**Selecting from crystals that contain scandium a crystal with a required mean nearest-neighbour distance**

The question in this section is which of 9 crystals that contain scandium has a mean nearest-neighbour distance of 1.9969 Å, to within 0.0300 Å. The mean nearest-neighbour distance was calculated one candidate at a time with PET-MAD-S 1.6 in UPET 0.3.1. Below is a table of the candidates with their mean atomic mass, which is already known.

```
candidate      structure  mean atomic mass (u)
ScGaO3               R-3                  32.5
Ca4ScNbSe8          C2/m                  66.4
Sc3AlN4            P-6m2                  27.2
Sc2ZnSiO6           I4/m                  27.9
LaScO3              Pnma                  46.4
ScAgSn      half-Heusler                  90.5
ScF3                R-3c                  25.5
NaScAg2P2          P-62m                  57.6
ScPd3         Cu3Au type                  91.1
```

For crystals that contain scandium, earlier results suggest that a higher mean atomic mass usually goes with a larger mean nearest-neighbour distance. This trend helped to decide which candidate to try next.

The calculation for Sc3AlN4, the first candidate, gives 2.0951 Å.

The value is above the target, so the next candidate has a lower mean atomic mass. This is ScF3 (25.5 u), which gives 2.0157 Å.

Since this is within the tolerance, the search ended here with the crystal that was being looked for, having needed two runs.